Task: find the pressure at which the lattice parameter a of Si2Ge (Imm2) reaches 3.837 Å, within 0.003 Å. Calculations with LDA in CP2K answer this. Only the following settings are available for runs: 0, 0.5, 1 and 2 GPa.

A first calculation at 0 GPa yields 3.859 Å. The value is too high. Since pressure usually shortens the lattice parameters, the next run uses 1 GPa, which gives 3.845 Å. From a straight line through the last two points, the target lies near 1.57 GPa. At 2 GPa, the nearest setting, the result is 3.832 Å. Look at 1 GPa and 2 GPa. No other setting lies between them. The target of 3.837 Å falls between their results. But both results miss the tolerance. So the search ends with 2 GPa as the closest, at 3.832 Å. Drawing a straight line between the two results gives about 1.62 GPa.

The table below lists all runs described above, in the order in which they were made.

```json
[
  {"pressure (GPa)": 0, "a (Å)": 3.859},
  {"pressure (GPa)": 1, "a (Å)": 3.845},
  {"pressure (GPa)": 2, "a (Å)": 3.832}
]
```